### Search of single layers for a set value of ionisation energy

This section records a search among 9 single layers for one with an ionisation energy of 7.274 eV, with a tolerance of 0.100 eV. Candidates are calculated one after another with PBE0@PBE using GPAW. The structures used had previously been relaxed with PBEsol.

Earlier calculations provide the band gap of every candidate, as listed in the following table.

\begin{tabular}{lr}
\hline
candidate & band gap (eV) \\
\hline
PbP & 1.59 \\
GeSb2Te4 & 1.57 \\
TaNbSe2S2I4 & 2.91 \\
PbO & 4.48 \\
LiClO4 & 8.83 \\
PbSe & 2.38 \\
PbTe & 2.24 \\
SrIF & 6.46 \\
PbS & 2.73 \\
\hline
\end{tabular}

For single layers, previous results indicate that the band gap and the ionisation energy tend to rise together, a larger band gap mostly accompanying a higher ionisation energy. The next candidate is chosen with this in mind. The search starts with GeSb2Te4, which gives 5.234 eV. That falls short, so the next candidate is PbO, with a larger band gap of 4.48 eV. The calculation gives 6.074 eV. A linear estimate based on the last two results puts the required band gap at about 8.64 eV. The nearest candidate left is LiClO4, with 8.83 eV, and the calculation gives 9.697 eV. Joining the last two results by a straight line gives a band gap of about 5.92 eV for the target. SrIF, with 6.46 eV, is the closest of those remaining and gives 7.783 eV. The search was closed after four runs without a match. On the results so far and the rule guiding the search, the crystal sought should have a band gap between 4.48 eV and 6.46 eV, yet none of the untried candidates falls within that interval. The closest value found was that of SrIF, at 7.783 eV.